At which share of Ta replaced by Nb does the volume per atom of Ta5VN6 (P-6) reach 10.86 Å³, within 0.02 Å³? Calculations with MACE-MPA-0 in MACE answer this. Only the settings 0, 20, 60, 80 and 100 % are available for calculation.

A first calculation at 100 % yields 11.22 Å³.
The search starts at an extreme setting, and the value there is too high. That leaves only one direction to go. Setting 80 % comes next and yields 11.16 Å³.
Still short of the target, we push on to 20 %, which returns 10.91 Å³.
A linear estimate from the last two results points to about 8 %. We run the closest setting, 0 %, and get 10.87 Å³.
This one is within the tolerance, and the search finishes.